Using VASP with PBE, we search for the pressure at which HgSO4 (F-43m) has a volume per atom of 24.70 Å³, to within 0.10 Å³. Runs can be done at 0, 2, 4, 6 and 8 GPa, but not at any setting in between or beyond.

We start at 0 GPa and get 25.64 Å³. The value we have is too high, and we know that pressure lowers the volume per atom. That points us to 2 GPa. This run gives 24.74 Å³. This result is close enough, so no further runs are needed.